I looked for an elastic constant C33 of 398 GPa, within 7 GPa, among 11 crystals of space group R3m. Each candidate was calculated in turn, using PET-OMat-S+D3(BJ) in UPET 0.3.1.

Below is what earlier calculations give for the volume per atom of each candidate.

```
candidate   volume per atom (Å³)
ScInN2                     15.02
Sc2AlIn2N5                 11.22
Al4GaAs5                   22.81
MoTeS                      20.34
Mg2PCl                     24.16
Mg2PBr                     26.43
Al5As2P3                   21.22
Ti2BrN2Cl                  15.30
AlIn3Sb3As                 31.76
Mg2PI                      28.94
Al6GaSbAs6                 23.63
```

For crystals of space group R3m, earlier results show a clear trend. A larger volume per atom usually means a lower elastic constant C33. So I picked candidates with that in mind. The first run was for Mg2PCl. It gave an elastic constant C33 of 39 GPa. The result was below the target. So I went to a smaller volume per atom and chose ScInN2 (15.02 Å³). That gave 219 GPa. That falls short. A crystal with a smaller volume per atom should help, so I ran Sc2AlIn2N5, whose volume per atom is 11.22 Å³. It gave 400 GPa. This one fits, so I stopped here.